# The density of Zn2TeS (P-4m2) as a function of biaxial strain in the (110) plane, with a search for a target value

Using PBE in GPAW, I searched for the biaxial strain in the (110) plane that gives Zn2TeS (P-4m2) a density of 5.03 g/cm³, within 0.01 g/cm³. My calculations cover -2.25, -1.5, -0.75 and 0 % and nothing else.

The first run, at 0 %, gives 4.93 g/cm³. The value so far is too low. Since stretching a crystal usually lowers its density, I moved to −0.75 %, which gave 4.96 g/cm³.

A straight line through the last two runs reaches the target at about −2.50 %. The nearest available setting is −2.25 %, which gives 5.03 g/cm³. That is close enough to the target of 5.03 g/cm³, and the search ends here.

I collect the runs from this section in the following table, in chronological order.

| strain (%) | density (g/cm³) |
|---|---|
| 0 | 4.93 |
| −0.75 | 4.96 |
| −2.25 | 5.03 |